**Crystals that contain yttrium screened by longitudinal speed of sound**

We have 9 crystals that contain yttrium to choose from. We want one with a longitudinal speed of sound of 6.753 km/s, give or take 0.050 km/s. Each candidate is calculated in turn with MACE-MPA-0 in MACE. Earlier calculations give the mean nearest-neighbour distance of each candidate. Here they are.

```json
[
  {"candidate": "YSc3In2N6", "structure": "Cm", "mean nearest-neighbour distance (Å)": 2.25},
  {"candidate": "Y2Fe3CoB4", "structure": "C222", "mean nearest-neighbour distance (Å)": 2.18},
  {"candidate": "YTaGe2O8", "structure": "I-4m2", "mean nearest-neighbour distance (Å)": 1.84},
  {"candidate": "YTaGe2", "structure": "Pmc2_1", "mean nearest-neighbour distance (Å)": 2.70},
  {"candidate": "LaYSc2O6", "structure": "P-3m1", "mean nearest-neighbour distance (Å)": 2.13},
  {"candidate": "Y2ScAlO6", "structure": "R-3", "mean nearest-neighbour distance (Å)": 2.01},
  {"candidate": "YSc2Al2P5", "structure": "R3m", "mean nearest-neighbour distance (Å)": 2.60},
  {"candidate": "Y2AlInO6", "structure": "R3", "mean nearest-neighbour distance (Å)": 2.04},
  {"candidate": "LaY3P4", "structure": "I4/mmm", "mean nearest-neighbour distance (Å)": 2.86}
]
```

We can lean on earlier results for crystals that contain yttrium. In those, crystals with a larger mean nearest-neighbour distance mostly had a lower longitudinal speed of sound. The choice follows this trend. First candidate: YTaGe2O8. Its longitudinal speed of sound is 6.848 km/s. The result is too high. We move to a larger mean nearest-neighbour distance and take Y2AlInO6 (2.04 Å). It gives 6.757 km/s. The search is over after two runs: this crystal is the one we were looking for.